We search 14 crystals that contain calcium for one with a volume per atom of 25.4 Å³ to within 0.8 Å³, computing each candidate in turn with PBE in VASP 6.6.1. Known values of mean atomic mass for the candidates are as follows.

| candidate | mean atomic mass (u) |
|---|---|
| CaOs2 (P4/mmm) | 140 |
| CaTa2 (cubic Laves) | 134 |
| CsCaH3 (cubic perovskite) | 35 |
| CaC (Cmcm) | 26 |
| CaInH (Cmmm) | 52 |
| CaCuH2 (P-4m2) | 26 |
| Ca2Pd (P6/mmm) | 62 |
| CaZr3 (Cu3Au type) | 78 |
| Ca2BO6 (Fm-3m) | 21 |
| Ca3Si2N (Fmmm) | 32 |
| Ca2PbB (P4/mmm) | 75 |
| CaLi6N2 (P-6m2) | 12 |
| CaBC (P6_3/mmc) | 21 |
| NaCa2 (cubic Laves) | 34 |

Earlier results for crystals that contain calcium show that a higher mean atomic mass mostly goes with a larger volume per atom, which guides the choice of candidates.

The first candidate is Ca2PbB, with a volume per atom of 24.5 Å³.

The result falls short of the target. We turn to CaZr3, whose mean atomic mass is higher at 78 u, and obtain 25.2 Å³.

No further candidates need to be examined, since this crystal meets the tolerance.